The bulk modulus of crystals of two elements: locating a match

The task: find, among 11 crystals of two elements, a crystal whose bulk modulus equals 39.23 GPa to within 8.00 GPa. MACE-MPA-0 calculations in MACE handle one candidate at a time.

Earlier calculations give the volume per atom of each candidate, as the following table lists.

```
candidate           volume per atom (Å³)
Si5Ge3 (Pm)                        21.39
NiS (NiAs type)                    13.47
CuI (zinc blende)                  28.16
NbS (I4_1md)                       15.52
AlPt3 (Cu3Au type)                 15.09
ZrS (WC type)                      17.72
GeSe (rock salt)                   22.69
MoP2 (Pa-3)                        18.14
LaHg (CsCl type)                   30.13
Ni5Pt (P2/m)                       11.87
SrGa3 (Cu3Au type)                 23.52
```

To choose candidates, we use a trend from earlier results: among crystals of two elements, a larger volume per atom mostly comes with a lower bulk modulus.

We start with Ni5Pt, which gives 218.56 GPa. Since the value is too high, we choose GeSe, with a larger volume per atom of 22.69 Å³, and obtain 62.30 GPa. A straight line through the last two results places the target at a volume per atom of about 24.29 Å³. Among the remaining candidates, SrGa3 comes nearest, with 23.52 Å³, and gives 34.41 GPa. SrGa3 meets the target with 34.41 GPa, after three runs.